Locating a crystal with a chosen shear modulus among crystals that contain indium

Our target is a shear modulus of 19.1 GPa, within 2.0 GPa, among 12 crystals that contain indium. Candidates are calculated one at a time with MACE-MPA-0+D3(BJ) in MACE 0.3.16. The formation energy of each candidate is known from earlier calculations and is listed below.

```
candidate,structure,formation energy (eV/atom)
Sc2InCu3O6,C2/m,-2.072
YInO3,R32,-2.752
Lu2AlGaIn2N6,Pm,-0.869
Mg2Zn4GaIn3O12,Pm,-1.839
In3TlCdAs4Se,R3m,-0.186
YAl2Ga4InN8,Cm,-0.824
AlIn3O4,Amm2,-1.726
GaInSb2,P-4m2,-0.069
In2SeS,R3m,-0.546
GaIn3Te2SeS,Cm,-0.405
In2SeS,Pmn2_1,-0.555
AlIn5P2N4,Cm,-0.172
```

Earlier work on crystals that contain indium shows that their formation energy and shear modulus mostly move in opposite directions: a higher formation energy tends to mean a lower shear modulus. This informs our choice.

Calculating In3TlCdAs4Se first, we find a shear modulus of 16.1 GPa.

To bring the result up, we pick a crystal with a lower formation energy, namely GaIn3Te2SeS (-0.405 eV/atom), and obtain 13.9 GPa.

The rule of thumb fails for GaIn3Te2SeS, whose result moved away from the target. The formation energy is clearly not all that counts, but we keep going. Since the value is too low, the next candidate should have a lower formation energy. We chose In2SeS (Pmn2_1), with -0.555 eV/atom, and found 18.1 GPa.

This meets the target of 19.1 GPa within the tolerance, so the search ends with this crystal.